For VCu3S4 (P-43m), which share of S replaced by Se gives a formation energy of −0.59 eV/atom, to within 0.01 eV/atom? Calculations with PBE, run in Quantum ESPRESSO 7.5, will tell us. Calculations can only be run at the following settings: 0, 25, 50, 75 and 100 %.

We start at 50 %, which gives −0.56 eV/atom.

This lies above the target, and one point alone does not tell us which way to move. At 100 % we obtain −0.49 eV/atom.

A linear estimate from the last two runs puts the target at about 29 %. The nearest setting we can use is 25 %, giving −0.59 eV/atom.

This is within the tolerance, so the search stops here.